Which of 11 crystals that contain bismuth has a volume per atom of 12.1 Å³, within 0.8 Å³? To answer this, the volume per atom is calculated candidate by candidate at the PBE level using the unnamed code.

The table below lists the previously known mean atomic mass of each candidate.

| candidate | mean atomic mass (u) |
|---|---|
| KZr2BiO6 (C2/m) | 53 |
| RbBiO2 (C2/c) | 82 |
| In6BiSb (P-6m2) | 127 |
| NbSn2BiO6 (P4/mmm) | 64 |
| Nb6BiSb (Pm-3) | 111 |
| MnBiO3 (R3) | 62 |
| PbBi (CsCl type) | 208 |
| Rb3Ag3Bi2 (P-6m2) | 125 |
| NaBiO2 (C2/c) | 66 |
| V2MnCoBi2 (R3m) | 106 |
| LiBiO3 (R-3c) | 53 |

For crystals that contain bismuth, earlier data suggest that the volume per atom is mostly larger where the mean atomic mass is higher, which is used to direct the search. For the first candidate, NaBiO2, the calculated volume per atom is 16.1 Å³. The result is above the target, so LiBiO3, with a lower mean atomic mass of 53 u, is calculated next and gives 12.4 Å³. As this matches the target within the tolerance, the crystal sought has been found and the search terminates.